At which share of Ni replaced by Pt does the lattice parameter c of Ni2Pd (Immm) reach 7.88 Å, to within 0.02 Å? We answer this with PBEsol calculations in VASP 6.6.1. We can run the calculations at 0, 5.56, 10 and 25 %, and at no other settings.

Our first run is at 10 %. It yields 7.84 Å.

This is too low, and one run does not tell us which way to go. A second run at 0 % gives 7.78 Å.

Wrong direction, so we switch to the other side and run at 25 %, obtaining 7.94 Å.

There is no setting that works here. The target of 7.88 Å falls between the results for 10 % and 25 %, two neighbouring settings, and both miss it by more than the tolerance. 10 % is nearer, at 7.84 Å. A straight-line estimate gives about 16.0 %.